# Search over pressure for a target volume per atom in LiNb2HO6 (R3)

We looked for the pressure at which LiNb2HO6 (R3) has a volume per atom of 9.595 Å³, to within 0.020 Å³, using PBEsol in VASP 6.6.1. Calculations could be set up at 0, 1.5, 3 and 6 GPa and at no other settings.

At 1.5 GPa, the first calculation gave 9.518 Å³.

Because pressure lowers the volume per atom and the last result was too low, the next setting followed directly: 0 GPa. Its run gave 9.606 Å³.

That result met the target of 9.595 Å³, and no further runs were made.